## Finding the biaxial strain in the (001) plane at which In2O3 (Pbcn) reaches a wanted minimum direct gap

We look for the biaxial strain in the (001) plane at which In2O3 (Pbcn) has a minimum direct gap of 1.415 eV (to within 0.006 eV), using SCAN in VASP. Structural relaxation was done separately, with r2SCAN. Runs can be performed at 0, +0.5, +1 and +1.5 %, but not at any intermediate setting.

We start at +0.5 %, which gives 1.425 eV. Too high so far. To see which way to move, we add a run at 0 %, giving 1.451 eV.

The last step went the wrong way, so we try +1 %, on the other side, which gives 1.397 eV. Between the neighbouring settings +0.5 % and +1 % the result passes through 1.415 eV, yet neither run falls within the tolerance. Of the two, +0.5 % is closer, giving 1.425 eV. Interpolating linearly, we expect the target at roughly +0.68 %.